### Crystals of space group Fm-3m screened for a target Young's modulus

Calculations with PBE in CP2K 2026.2 are used to search 12 crystals of space group Fm-3m. The target is a Young's modulus of 104.00 GPa, with a tolerance of 9.00 GPa. One candidate is calculated at a time. We begin with known results. Earlier calculations provide the formation energy of each candidate, as listed below.

| candidate | formation energy (eV/atom) |
|---|---|
| Sr2TiSnO6 | −2.60 |
| Sr2ZrTiO6 | −3.21 |
| NiW3 | 0.27 |
| K2AlAgCl6 | −1.56 |
| TaNb3 | 0.01 |
| Ba2TiSnO6 | −2.58 |
| Cs2WCl6 | −1.46 |
| K2NbSbO6 | −1.89 |
| K2ReI6 | −0.81 |
| Ba6SnPbO2 | −1.39 |
| Ba2HfPbO6 | −2.55 |
| Rb2WCl6 | −1.43 |

Earlier results suggest a rule that holds for crystals of space group Fm-3m. Where the formation energy is higher, the Young's modulus is mostly lower. We follow this rule in choosing candidates. First, K2NbSbO6 is calculated. Its Young's modulus is 263.03 GPa. The value is too high. A higher formation energy is called for, so TaNb3 comes next (0.01 eV/atom). The result is 109.78 GPa. This crystal meets the requirement, and the search ends.